Calculations with MACE-MPA-0+D3(BJ) in MACE were used to determine the biaxial strain in the (10-10) plane at which Ge (P6_3/mmc) attains a mean nearest-neighbour distance of 2.4218 Å, within 0.0020 Å. Within this study, runs can be made at -2.4, -1.6, -0.8 and 0 % and at no other setting.

Our initial setting of 0 % gives 2.4609 Å. At this stage the result was too high. It is known that stretching a crystal usually moves its atoms apart, so -1.6 % was chosen next, giving 2.4368 Å. Linear estimation from the last two results places the target near -2.60 %, so we ran -2.4 %, which yields 2.4229 Å. No further settings were tried, as this value falls within the tolerance. The search thus required three runs.